Finding the biaxial strain in the (001) plane that gives LiCl (rock salt) the wanted minimum direct gap

I want to find the biaxial strain in the (001) plane at which LiCl (rock salt) has a minimum direct gap of 5.986 eV, to within 0.020 eV. The runs use PBEsol in GPAW. For reference, the settings that can be run are 0, +1.2, +2.4 and +3.6 %. Values in between cannot be computed directly.

Starting at 0 %, the calculation gives 6.336 eV.

The starting point was the extreme setting, and the value it produced was too high. Because no setting lies further out, the remaining candidates are all on one side. Running +1.2 % gives 6.220 eV.

Linearly, the last two runs point to about +3.6 %. The run at +3.6 %, as close as the settings allow, gives 5.995 eV.

That is close enough to the target of 5.986 eV, and the search stops after three runs.